This study identifies, by calculation, the share of V replaced by Ta required for the lattice parameter a of VCo2Ni (R-3m) to equal 5.058 Å within 0.008 Å. All runs use PBEsol as implemented in VASP 6.6.1. No settings other than 0, 33.3, 66.7 and 100 % were included in the calculations.

Starting at 33.3 %, we obtain 5.005 Å.

The value is too low. Since one run alone does not show which way to proceed, a further run is made at 0 %, which yields 4.942 Å.

From a linear estimate through the last two points, the target should lie at roughly 61 %. At 66.7 %, the closest available setting, we obtain 5.061 Å.

The target is reproduced within the tolerance, and the search terminates at this point.

The runs described above are listed below in the order in which they were carried out.

```json
[
  {"share replaced (%)": 33.3, "a (Å)": 5.005},
  {"share replaced (%)": 0, "a (Å)": 4.942},
  {"share replaced (%)": 66.7, "a (Å)": 5.061}
]
```